Goal: among 12 crystals that contain oxygen, find one whose volume per atom is 11.772 Å³, allowing 0.200 Å³ either way. We run MACE-MPA-0 in MACE for one candidate at a time. We already have the mean atomic mass for each candidate, so we list it here:

\begin{tabular}{lr}
\hline
candidate & mean atomic mass (u) \\
\hline
Nb3SnPb2O9 (P4/mmm) & 64 \\
ZrHfPb2O6 (I4/m) & 78 \\
La4Zr2SiO12 (R-3) & 50 \\
Sc2SeO2 (I4/mmm) & 40 \\
Mg3Zn2CuO6 (P3m1) & 30 \\
Zn2SiSnO6 (R-3) & 37 \\
Sr2HfTiO6 (P4mm) & 50 \\
LaNbSn2O6 (P4/mmm) & 57 \\
ScCoO3 (R-3c) & 30 \\
Zr3TiO8 (Pmm2) & 37 \\
Ba2NbBiO6 (I4/m) & 67 \\
Sc2TaNbO8 (Pnc2) & 41 \\
\hline
\end{tabular}

Among crystals that contain oxygen, a higher mean atomic mass has mostly gone together with a larger volume per atom in earlier results, which helps guide the choice here. We start with Zn2SiSnO6, which gives 10.664 Å³. Since that falls short, we go for a higher mean atomic mass. Sc2TaNbO8, with a mean atomic mass of 41 u, gives 11.889 Å³. This crystal meets the target of 11.772 Å³ within the tolerance, and the search ends.